To find which of 11 crystals of space group Pm-3m has a longitudinal speed of sound of 3.273 km/s, within 0.200 km/s, we run PET-OMAD-S calculations in UPET 0.3.1 on one candidate at a time. We start from the mean nearest-neighbour distance values of the candidates, which come from earlier calculations:

| candidate | mean nearest-neighbour distance (Å) |
|---|---|
| Ti3AlB | 2.29 |
| ZrNb3C4 | 2.25 |
| La3ScP4 | 2.93 |
| Lu3ZrN4 | 2.31 |
| CdNi3C | 2.06 |
| RbK3F4 | 2.70 |
| Sc3SnB | 2.49 |
| Sr4Te3S | 3.23 |
| Rb3NaBr4 | 3.35 |
| Sc3AlC | 2.42 |
| Cs3RbF4 | 2.94 |

In earlier results for crystals of space group Pm-3m, the longitudinal speed of sound mostly falls as the mean nearest-neighbour distance rises, so a larger mean nearest-neighbour distance points to a lower longitudinal speed of sound. This guides our choice.

The first candidate is Ti3AlB, with a longitudinal speed of sound of 7.853 km/s. To come down, we choose Rb3NaBr4, whose mean nearest-neighbour distance is larger, at 3.35 Å. Its result is 2.777 km/s. A linear estimate from the last two results points to a mean nearest-neighbour distance near 3.25 Å. The closest remaining candidate is Sr4Te3S, at 3.23 Å, which gives 3.958 km/s. The search ends here without a match. From the results so far and the search rule, the crystal we want should have a mean nearest-neighbour distance between 3.23 Å and 3.35 Å, but none of the untried candidates falls in that range. The closest result was that of Rb3NaBr4, at 2.777 km/s.